Search among crystals that contain mercury for a target formation energy

Goal: find among 9 crystals that contain mercury a crystal whose formation energy is -0.1735 eV/atom, within 0.0200 eV/atom. Each candidate was calculated separately with r2SCAN+D3(BJ) in the unnamed plane-wave code. The candidates and their already known mean atomic masses were as follows.

| candidate | mean atomic mass (u) |
|---|---|
| Hg3TeS2 (I-4m2) | 132 |
| BeHg4Te4Se (R3m) | 140 |
| HgH4C3NCl2 (P-1) | 30 |
| HgH4C3I2N (P-1) | 46 |
| AgHgAsTe3 (Cc) | 128 |
| Hg3Bi2S2Cl8 (C2/m) | 91 |
| Cd4Hg2Te3Se3 (P3m1) | 123 |
| GaHgSbTe (R3m) | 130 |
| MgHgBi (half-Heusler) | 145 |

We used a trend from earlier results for crystals that contain mercury: those with a higher mean atomic mass mostly have a higher formation energy.

1. A first calculation for MgHgBi gave 0.0304 eV/atom.
2. Too high. The next candidate, Cd4Hg2Te3Se3, had a lower mean atomic mass of 123 u and came out at -0.4716 eV/atom.
3. Since the result was too low, we chose BeHg4Te4Se, with a higher mean atomic mass (140 u). Its result was -0.1796 eV/atom.

The result was within the tolerance, and the search ended with this crystal.